Which of 12 crystals that contain tin has a Young's modulus of 40.64 GPa, within 5.00 GPa? The Young's modulus is calculated with PET-MAD-S 1.6 in UPET, one candidate at a time. The mean nearest-neighbour distance of each candidate is known from earlier calculations:

```
candidate           mean nearest-neighbour distance (Å)
Si4Ge5Sn (I-4m2)                                   2.43
SiSn3 (P-4m2)                                      2.69
WSnTe2S2 (Imm2)                                    2.57
BeAg2SnS4 (I-42m)                                  2.28
Ge3Sn5Pb2 (Cm)                                     2.67
SiSn3C4 (P-43m)                                    2.02
InAg7Au2Sn2 (Amm2)                                 2.91
CdSnTeS (P4/mmm)                                   2.88
Si4Ge2SnC3 (R3m)                                   2.02
Ge3SnSe4 (C2/m)                                    2.76
Hg2GeSnSb3P (P1)                                   2.55
Ge9Sn (R3m)                                        2.48
```

The choice is guided by a trend seen earlier for crystals that contain tin. Those with a larger mean nearest-neighbour distance mostly show a lower Young's modulus.

1. First calculated: Ge9Sn, giving 81.71 GPa.
2. Since the value lies above the target, we take Ge3Sn5Pb2, whose mean nearest-neighbour distance is larger at 2.67 Å. Its result is 51.30 GPa.
3. From the last two results, a straight line meets the target at a mean nearest-neighbour distance of roughly 2.74 Å. Among those left, Ge3SnSe4 is nearest with 2.76 Å, and its result is 80.34 GPa.
4. Ge3SnSe4 does not follow the rule of thumb: its result is further from the target. Other factors besides mean nearest-neighbour distance play a part, so we go on. Since the value lies above the target, we take InAg7Au2Sn2, whose mean nearest-neighbour distance is larger at 2.91 Å. Its result is 42.68 GPa.

So this crystal meets the target 40.64 GPa, and no further candidates need to be checked.